The aim is the pressure that brings the lattice parameter b of KAlTeS (Pmm2) to 4.1988 Å, within 0.0100 Å. Calculations with r2SCAN in GPAW answer this. The accessible settings are limited to 0, 1.5, 3 and 4.5 GPa.

A first run at 0 GPa gives 4.2409 Å. As pressure usually shortens the lattice parameters and the result so far is too high, the search moves to 3 GPa, giving 4.1016 Å. A straight line through the last two runs reaches the target at about 0.9 GPa. The nearest available setting, 1.5 GPa, gives 4.1667 Å. No setting meets the tolerance. The target 4.1988 Å lies between the results for the neighbouring settings 0 GPa and 1.5 GPa, and neither is close enough. The closest is 1.5 GPa, with 4.1667 Å. Linear interpolation reaches the target at about 0.9 GPa.